Calculations with RPBE in VASP 6.6.1, carried out for one candidate at a time, are used to find which of 16 crystals that contain aluminium has a minimum direct gap of 1.227 eV within 0.100 eV. All structures had been relaxed with PBE prior to the calculations reported here. The candidates and their previously known mean atomic mass are as follows.

```json
[
  {"candidate": "YAl6InO12", "structure": "P1", "mean atomic mass (u)": 27.88},
  {"candidate": "Al2Ga6P7N", "structure": "Pm", "mean atomic mass (u)": 43.95},
  {"candidate": "Al4C3", "structure": "R-3m", "mean atomic mass (u)": 20.57},
  {"candidate": "AlGaIn2S6", "structure": "R3", "mean atomic mass (u)": 51.87},
  {"candidate": "NbAlO4", "structure": "C2/m", "mean atomic mass (u)": 30.65},
  {"candidate": "YSc3AlN5", "structure": "R3m", "mean atomic mass (u)": 32.08},
  {"candidate": "AlGaS3", "structure": "R3c", "mean atomic mass (u)": 38.58},
  {"candidate": "LaAlO3", "structure": "cubic perovskite", "mean atomic mass (u)": 42.78},
  {"candidate": "YAl6GaO12", "structure": "P1", "mean atomic mass (u)": 25.63},
  {"candidate": "AlGa2As3", "structure": "Imm2", "mean atomic mass (u)": 65.20},
  {"candidate": "InAlN2", "structure": "P3m1", "mean atomic mass (u)": 42.45},
  {"candidate": "AlGaInAs3", "structure": "Imm2", "mean atomic mass (u)": 72.72},
  {"candidate": "AlInCu2O4", "structure": "C2/m", "mean atomic mass (u)": 41.61},
  {"candidate": "Al2Cu2Se3S", "structure": "C2", "mean atomic mass (u)": 56.25},
  {"candidate": "GaAlN2", "structure": "P3m1", "mean atomic mass (u)": 31.18},
  {"candidate": "AlInAsP", "structure": "P3m1", "mean atomic mass (u)": 61.92}
]
```

Earlier calculations on crystals that contain aluminium indicate that mean atomic mass and minimum direct gap mostly move in opposite directions: a higher mean atomic mass usually accompanies a smaller minimum direct gap. The candidates are chosen accordingly.

The first candidate is Al4C3, with a minimum direct gap of 2.000 eV. The value lies above the target. The search therefore moves to NbAlO4, with a higher mean atomic mass of 30.65 u, and obtains 3.907 eV. Contrary to the guide, the result for NbAlO4 lies further from the target. The mean atomic mass alone does not decide the outcome, so the search proceeds. As the result exceeds the target, the next candidate has a higher mean atomic mass. This is AlInAsP, at 61.92 u, which gives 0.857 eV. By a linear estimate, the target corresponds to a mean atomic mass of about 58.13 u. Al2Cu2Se3S, whose mean atomic mass of 56.25 u is nearest among the remaining candidates, yields 1.131 eV. This crystal thus meets the target of 1.227 eV within the tolerance and ends the search after four runs.